Calculations with PBE in CP2K were made one candidate at a time to find which of 11 films with (110) faces had an electron affinity of 4.001 eV, with a tolerance of 0.100 eV.

The table below lists the mean nearest-neighbour distance of the candidates, taken from earlier calculations.

\begin{tabular}{lrrr}
\hline
candidate & crystal structure & film & mean nearest-neighbour distance (Å) \\
\hline
CaO(110) & rock salt & 13.7 Å & 2.332 \\
AlCuS2(110) & I-42d & 5.7 Å & 2.232 \\
AlSb(110) & zinc blende & 13.2 Å & 2.689 \\
BP(110) & zinc blende & 9.6 Å & 1.932 \\
Sc2Al5N7(110) & – & 11 Å, Sc at the surface & 1.910 \\
In2PN(110) & – & 8 Å, N at the surface & 2.285 \\
NaLiCl2(110) & – & 7 Å, Na at the surface & 2.543 \\
TiO2(110) & P4\_2/mnm & 16.2 Å & 1.906 \\
BaS(110) & rock salt & 15.7 Å & 3.149 \\
Ge2N2O(110) & – & 9 Å, N at the surface & 1.788 \\
AgGaS2(110) & I-42d & 10.2 Å & 2.336 \\
\hline
\end{tabular}

For films with (110) faces, earlier work had found that the electron affinity tended to be smaller when the mean nearest-neighbour distance was larger. This served as a guide in choosing candidates.

1. A first calculation, for NaLiCl2(110), gave an electron affinity of 1.525 eV.
2. Too low a value led to BP(110), whose mean nearest-neighbour distance of 1.932 Å was smaller. The calculation gave 5.096 eV.
3. By a linear estimate through the last two results, the target lay at a mean nearest-neighbour distance of about 2.119 Å. Of those not yet calculated, AlCuS2(110), at 2.232 Å, came closest. It gave 4.457 eV.
4. A straight line through the last two results put the target at a mean nearest-neighbour distance of about 2.446 Å. Of the candidates left, AgGaS2(110) came nearest, at 2.336 Å, and it gave 4.311 eV.

After four runs, the search was brought to a close with no crystal found. The results gathered up to that point, read according to the guiding rule, placed the mean nearest-neighbour distance of the sought crystal between 2.336 Å and 2.543 Å. No remaining candidate had a value in that interval, and the closest result had been 4.311 eV for AgGaS2(110).